Among 9 crystals that contain potassium, one with a longitudinal speed of sound of 4.0 km/s (tolerance 0.1 km/s) is sought. Each candidate is calculated in turn with PBE+D3(BJ) in CP2K. From earlier calculations, the candidates have the following volumes per atom.

| candidate | volume per atom (Å³) |
|---|---|
| KBiO2 (R-3m) | 17.705 |
| RbKSn2O3 (R-3m) | 22.676 |
| KLi3I4 (Pm-3m) | 31.148 |
| K2BaS2 (P-3m1) | 32.505 |
| Cs5KTe2H2 (I4/mmm) | 39.238 |
| KCl (rock salt) | 31.046 |
| KBiO3 (cubic perovskite) | 15.805 |
| K3LiI4 (Pm-3m) | 39.591 |
| K2AlInTe4 (I-42m) | 32.356 |

In earlier results for crystals that contain potassium, volumes per atom and longitudinal speeds of sound mostly move in opposite directions, a larger volume per atom going with a lower longitudinal speed of sound. This guides the choice.

Start with KBiO3: 5.3 km/s.

Too high. Next is KCl, whose volume per atom is larger (31.046 Å³). Result: 4.0 km/s.

So this crystal is the one sought.